Crystals that contain aluminium: locating a target volume per atom

The task is to find a crystal with a volume per atom of 27.550 Å³, within 0.600 Å³, among 14 crystals that contain aluminium. The volume per atom of each candidate is computed separately with PET-OMAD-S in UPET. For all candidates, the mean atomic mass is available beforehand:

```
candidate          mean atomic mass (u)
Ti2AlRu (P4/mmm)                     56
AlGa3SbAs3 (Pmm2)                    73
Al7Ga2As6P3 (Cm)                     48
Al4As3P (Amm2)                       45
AlGaIn2O6 (Cm)                       42
AlGaCu2Se4 (I-4)                     67
ZrHfAl4C5 (R3m)                      40
BaAlGe (P-6m2)                       79
Al2GaInBN5 (R3m)                     32
Al3InAs3P (Cm)                       56
AlBP2 (C2/m)                         25
Al2GaSb3 (Cc)                        81
YSc2AlN4 (P2/m)                      33
Al12W (Im-3)                         39
```

Among crystals that contain aluminium, a higher mean atomic mass mostly goes with a larger volume per atom, according to earlier results. The search uses this rule. We begin with Al12W and obtain 16.457 Å³. This is too low, so a crystal with a higher mean atomic mass is tried next: AlGa3SbAs3, whose mean atomic mass is 73 u. It gives 24.199 Å³. The result is below target, so a higher mean atomic mass is called for. Al2GaSb3 has 81 u and comes out at 28.929 Å³. From the last two results, a linear estimate gives a mean atomic mass of roughly 79 u. Among the candidates left, BaAlGe is nearest with 79 u. The result is 27.529 Å³. This is the required crystal. The search took four runs.